### Selecting among crystals that contain niobium by effective hole mass

This section looks for one among 11 crystals that contain niobium with an effective hole mass of 2.356 mₑ, within 0.070 mₑ. Candidates are calculated one at a time with PBE in GPAW.

The table below lists the band gap of each candidate. These values come from earlier calculations.

```
candidate  structure  band gap (eV)
ScNbO4          Cmmm          2.126
Y2TaNbO8          P1          2.887
Y2TaNbO8        Immm          2.337
LiNbO3           R-3          4.003
LaNbO4         P-4m2          1.376
TaNbH2O6          R3          2.424
NbSbTe5           Pm          0.548
Na2TaNbS6         R3          0.958
KNa2Nb3S9       P3m1          0.469
NbAlC2        P6_3mc          0.572
ScNbO4         P-4m2          1.910
```

Earlier results for crystals that contain niobium show that those with a larger band gap mostly have a larger effective hole mass. This guides the choice. The search starts with KNa2Nb3S9. It gives 0.688 mₑ. This lies below the target. A crystal with a larger band gap is tried next: ScNbO4 (Cmmm), at 2.126 eV. The result is 2.172 mₑ. A straight line through the last two results puts the target at a band gap of about 2.331 eV. Of the candidates left, Y2TaNbO8 (Immm) comes nearest, at 2.337 eV. It gives 2.390 mₑ. So this crystal meets the target of 2.356 mₑ. The search stops.